Which of 13 crystals of space group P4/mmm has a shear modulus of 35.40 GPa, within 4.00 GPa? The shear modulus was calculated with LDA in the unnamed code, one candidate at a time. The table lists the mean nearest-neighbour distance of the candidates, as obtained in earlier calculations.

```
candidate   mean nearest-neighbour distance (Å)
ZnCo6GeC2                                  1.97
GeSnPb2Se4                                 2.95
Mn4Co3Pt                                   2.44
Sr2TiBiO6                                  2.14
FeCo2Ni                                    2.43
CoNiPt4                                    2.57
Rb2TaNbO6                                  2.16
MnZnS2                                     2.44
CsPbBrCl2                                  3.02
LiAg                                       2.64
Sc2AlCo                                    2.71
Mn4Co3Ni                                   2.41
Sr2TiNbO6                                  2.12
```

Earlier data on crystals of space group P4/mmm point the way here. Those with a larger mean nearest-neighbour distance mostly show a lower shear modulus. A first calculation for ZnCo6GeC2 yields a shear modulus of 107.77 GPa. Too high, so we looked for a larger mean nearest-neighbour distance. The choice is CoNiPt4, whose mean nearest-neighbour distance is 2.57 Å, and the result is 108.12 GPa. Contrary to the rule of thumb, CoNiPt4 took the value further from the target. The mean nearest-neighbour distance is evidently not the only factor, so the search carries on. Since the value is too high, the next candidate should have a larger mean nearest-neighbour distance. That is CsPbBrCl2, at 3.02 Å, and it yields 10.15 GPa. The last two results, joined by a straight line, suggest a mean nearest-neighbour distance of about 2.90 Å. The nearest candidate still available is GeSnPb2Se4 at 2.95 Å. It gives 35.55 GPa. That matches the target of 35.40 GPa, and the search ends with this crystal.